For Sn2TeSe (Pmn2_1), a band gap of 0.99 eV is wanted, with a tolerance of 0.01 eV. The strain along [100] under uniaxial stress is changed from run to run, and the band gap is calculated each time with r2SCANh in VASP. The crystal structures used here had been relaxed beforehand with a different method, r2SCAN+rVV10. The choice of settings is limited, since a run can be set up only at 0, +0.8, +1.6 and +2.4 %.

A value of 1.05 eV is found in the first run, which is made at +2.4 %. A value that is too high was found at the first setting, which lies at the edge of the available range. All remaining candidates are on one side of it. +1.6 % is therefore chosen, and the result is 1.02 eV. The next setting is found with a straight line through the last two runs, which meets the target at about +0.80 %. At +0.8 %, the nearest setting available, a value of 0.99 eV is obtained. The required accuracy has been reached, and the search is finished with three runs.